Finding the biaxial strain in the (0001) plane at which Mn3ZnO7 (R-3) reaches a target band gap

In this section I look for the biaxial strain in the (0001) plane that brings the band gap of Mn3ZnO7 (R-3) to 0.869 eV, within 0.010 eV, with calculations done in Quantum ESPRESSO 7.5 at the PBEsol level. Only the settings -2, -1, 0, +1 and +2 % were available for the runs.

A first run was made at 0 % and gave 0.929 eV. The result is above the target, but with only one run it is not clear in which direction to change the setting, so I ran a second calculation at -2 %, giving 0.800 eV.

Drawing a straight line through the last two results, the target would be reached at about -0.9 %. The closest setting available is -1 %, and it gives 0.869 eV. As this falls within the allowed deviation from 0.869 eV, the search stopped here, having taken three runs in total.